The task is to find, among 12 crystals of space group Pm, a crystal with a minimum direct gap of 3.97 eV to within 0.10 eV. Each candidate is calculated in turn with HSE06 in the unnamed code. The crystal structures used here had been relaxed beforehand with a different method, PBE.

The table below gives the known mean atomic mass of each candidate.

| candidate | mean atomic mass (u) |
|---|---|
| BaMgSeO | 64 |
| Si5GeN8 | 23 |
| TaVO5 | 45 |
| V3Bi3N8 | 64 |
| Mg3CdGe4O8 | 38 |
| Zn3CdO4 | 47 |
| BaZnSeO | 74 |
| HfSi5N8 | 31 |
| BaCdSeO | 86 |
| ZrSi5N8 | 25 |
| Zr2HfTiO8 | 45 |
| ZrHfTi2O8 | 41 |

Previous results for crystals of space group Pm suggest that their minimum direct gap mostly falls as the mean atomic mass rises, being smaller where the mean atomic mass is higher. This relation guided which candidates were tried.

1. For the first candidate, V3Bi3N8, the calculation gives 1.45 eV.
2. With the result too low, the search moves to ZrSi5N8, whose mean atomic mass of 25 u is lower, and obtains 3.94 eV.

That places it within the tolerance, and the search concludes after two runs.